We wish to identify which of 12 films that contain selenium comes within 0.070 eV of a minimum direct gap of 1.517 eV. Each candidate is calculated separately in VASP 6.6.1 with PBEsol. The following table gives the mean nearest-neighbour distance for every candidate. These values were obtained in earlier calculations.

```
candidate,crystal structure,film,mean nearest-neighbour distance (Å)
Sb2TeSeS(010),P2_1/m,4.1 Å,2.550
Hg5Se4S(11-20),R3m,8.6 Å,2.563
Mg3TeSeS(100),Imm2,8.5 Å,2.506
MgZn2Se3(11-20),P3m1,4.1 Å,2.388
InTlSe2(101),I4/mcm,5.2 Å,2.755
Mg4TeSe3(010),Cm,10.7 Å,2.556
Ag2Se(010),Cmcm,15.5 Å,2.517
MgZnSeS(11-20),R3m,6.0 Å,2.355
Cd2TeSe(11-20),P3m1,4.5 Å,2.614
Zn3Se2S(100),Cmc2_1,11.7 Å,2.345
Sc2Ge2Te3Se2(010),Cm,8.5 Å,2.679
Ca4Sb2Se(11-20),P-6m2,12.4 Å,2.909
```

For films that contain selenium, earlier results suggest a simple rule: where the mean nearest-neighbour distance is larger, the minimum direct gap is mostly smaller. We let this rule guide the search.

We begin with Mg3TeSeS(100). Its minimum direct gap comes out as 2.145 eV. The result lies above the target. We therefore turn to Cd2TeSe(11-20), which has a larger mean nearest-neighbour distance of 2.614 Å, and obtain 2.197 eV. Against our expectation, Cd2TeSe(11-20) takes us further from the target. Evidently the mean nearest-neighbour distance does not determine the result on its own. Since the value is too high, the next candidate should have a larger mean nearest-neighbour distance. We take InTlSe2(101) (2.755 Å) and find 1.548 eV. With this result we have found the crystal we were looking for, and no further candidates need to be examined.